# Crystals of space group P-6m2 screened by maximum zone-centre phonon frequency without LO shift

The question was which of 10 crystals of space group P-6m2 had a maximum zone-centre phonon frequency without LO shift of 427.48 cm⁻¹, within 20.00 cm⁻¹. It was answered by PBEsol calculations in the unnamed plane-wave code, one candidate after another. Values of the bulk modulus were available from earlier calculations for all candidates. They are collected in the table below.

```
candidate	bulk modulus (GPa)
PtRu5	332.76
TaNb4C2N3	319.29
SrCdGe	43.40
Cu6PtRh	194.80
Nb2P3	156.44
Zr2W3N5	326.18
InCuPd2	138.16
Mo2AsP	219.47
InCuAu2	120.99
ScGaIn2O6	174.58
```

Earlier results for crystals of space group P-6m2 showed that those with a higher bulk modulus mostly had a higher maximum zone-centre phonon frequency without LO shift. This guided the choice of candidates. The first candidate was InCuAu2, with a maximum zone-centre phonon frequency without LO shift of 206.15 cm⁻¹. This was too low, so a crystal with a higher bulk modulus came next: Mo2AsP, with a bulk modulus of 219.47 GPa. It gave 424.52 cm⁻¹. The value was within the tolerance, so this crystal was taken as the result of the search.